One candidate at a time, PBEsol calculations in CP2K give the bulk modulus of 13 crystals of space group Pm-3m, until one reaches 215.6 GPa within 8.0 GPa.

The following table lists the mean nearest-neighbour distance for each candidate, taken from earlier calculations.

<table>
<tr><th>candidate</th><th>mean nearest-neighbour distance (Å)</th></tr>
<tr><td>ZnNi3C</td><td>2.0205</td></tr>
<tr><td>LuB6</td><td>1.8081</td></tr>
<tr><td>Mg3PCl3</td><td>2.5993</td></tr>
<tr><td>HfRh3B</td><td>2.2132</td></tr>
<tr><td>La4BiSb3</td><td>3.2602</td></tr>
<tr><td>RbAg3Cl4</td><td>2.8813</td></tr>
<tr><td>Zr3TaC4</td><td>2.3008</td></tr>
<tr><td>Ba3ZnO</td><td>2.9554</td></tr>
<tr><td>Sr3AsBr3</td><td>3.1047</td></tr>
<tr><td>Sr3InO</td><td>2.8078</td></tr>
<tr><td>Y4PSe3</td><td>2.8397</td></tr>
<tr><td>Cd3PbSe4</td><td>2.8995</td></tr>
<tr><td>Ca4SO3</td><td>2.5442</td></tr>
</table>

Earlier results for crystals of space group Pm-3m show that those with a larger mean nearest-neighbour distance mostly have a lower bulk modulus. The search uses this to choose the next candidate.

For Cd3PbSe4, the first candidate, the result is 63.5 GPa. Since the value is below the target, a crystal with a smaller mean nearest-neighbour distance is chosen next. This is ZnNi3C, at 2.0205 Å, and it gives 219.2 GPa. With this value inside the tolerance, the crystal is the one sought, and the workflow finishes after two runs.